## Adjustment of biaxial strain in the (001) plane to reach a set in-plane stress for Ga2InSbN2 (Imm2)

Calculations with PBEsol in SIESTA 5.4.2 were used to find at which biaxial strain in the (001) plane the in-plane stress of Ga2InSbN2 (Imm2) came to -1.38 GPa, within 0.30 GPa. The runs were restricted to the following settings: -2, -1, +1 and +2 %.

The search began at +1 %, where the calculation gave 1.43 GPa. -1 % was tried next and gave -1.48 GPa. It had been chosen because the value was too high and because more stretching needs more tensile stress. This lay within the tolerance, and no further settings were tried. Interpolation between the runs placed the exact value of -1.38 GPa at roughly -0.93 %.